We searched 14 crystals that contain titanium for a crystal whose formation energy equals -0.819 eV/atom to within 0.100 eV/atom, calculating one candidate at a time with optB86b-vdW in VASP 6.6.1. For each candidate, the volume per atom was already available from earlier calculations and is listed here.

```
candidate                  volume per atom (Å³)
HfTiGe2 (Amm2)                           17.448
Ca2TiSnO6 (Pmm2)                         12.659
Ba2TiSnO6 (Pmm2)                         13.603
Ti3Co3Si2Sn (P-62m)                      13.958
TiSnSe3S (Cm)                            23.834
ZrTiO4 (P-4m2)                           10.585
TiAlCN (P3m1)                            11.073
TiTa2N3 (Amm2)                           10.484
CaTiO3 (cubic perovskite)                11.516
TiAl (P4/nmm)                            16.343
Ti3TaSi4 (Pmmm)                          14.822
TiWPC (P-6m2)                            12.446
ZrTiSn2S8 (C2/m)                         22.444
Ti4AlMo2Sn (R-3m)                        16.316
```

Among crystals that contain titanium, earlier results showed that the formation energy was mostly higher where the volume per atom was larger, and candidates were chosen accordingly.

1. The first candidate was CaTiO3, for which the formation energy came out as -3.350 eV/atom.
2. The value was below the target. A crystal with a larger volume per atom, ZrTiSn2S8 at 22.444 Å³, was calculated next and yielded -1.010 eV/atom.
3. According to a linear estimate, the target corresponded to a volume per atom of about 23.336 Å³. The next candidate was TiSnSe3S (23.834 Å³), which gave -0.762 eV/atom.

This crystal met the requirement, and the search ended after three runs.